## Which of the gold-doped crystals has the wanted substitution energy

This section searches 13 gold-doped crystals for a substitution energy of 1.4 eV, with a tolerance of 0.3 eV. The calculations use HSE06 in the unnamed plane-wave code and proceed candidate by candidate.

The table below lists the distance to the site's neighbours of each candidate, as known from earlier calculations.

| candidate | crystal structure | defect | mean distance to neighbours (Å) |
|---|---|---|---|
| LiNbO3 | R3c | Au-doped, cell of 40 atoms | 2.55 |
| Ti | hcp | Au-doped, cell of 36 atoms | 2.90 |
| MgHgS2 | Cm | Au-doped, cell of 32 atoms | 2.53 |
| Ag2SiTe3 | Cmc2_1 | Au-doped, cell of 36 atoms | 2.76 |
| CdSiP2 | I-42d | Au-doped, cell of 40 atoms | 2.46 |
| Ru | hcp | Au-doped, cell of 36 atoms | 2.71 |
| WSi2 | I4/mmm | Au-doped, cell of 27 atoms | 2.66 |
| TiO2 | I4_1/amd | Au-doped, cell of 30 atoms | 2.04 |
| CuPd | CsCl type | Au-doped, cell of 32 atoms | 2.63 |
| HfN | rock salt | Au-doped, cell of 54 atoms | 2.43 |
| AlRu | CsCl type | Au-doped, cell of 32 atoms | 2.60 |
| MoN | P6_3/mmc | Au-doped, cell of 32 atoms | 2.35 |
| TaPd3 | I4/mmm | Au-doped, cell of 36 atoms | 2.80 |

Among gold-doped crystals, a larger distance to the site's neighbours has in earlier results mostly gone together with a lower substitution energy. The search draws on this tendency.

The search starts with Au-doped WSi2. The result is 3.3 eV.

Since the value is too high, the next candidate should have a larger distance to the site's neighbours. For Au-doped TaPd3 (2.80 Å), the result is 0.7 eV.

A linear estimate gives a distance to the site's neighbours of about 2.76 Å for the target. Of the candidates left, Au-doped Ag2SiTe3 lies closest, at 2.76 Å. It gives 0.3 eV.

Contrary to the rule of thumb, Au-doped Ag2SiTe3 takes the result further from the target. Other factors besides the distance to the site's neighbours must play a part. We go on. Since the value is too low, the next candidate should have a smaller distance to the site's neighbours. For Au-doped Ru (2.71 Å), the result is 1.4 eV.

The tolerance is satisfied. The search ends with this crystal.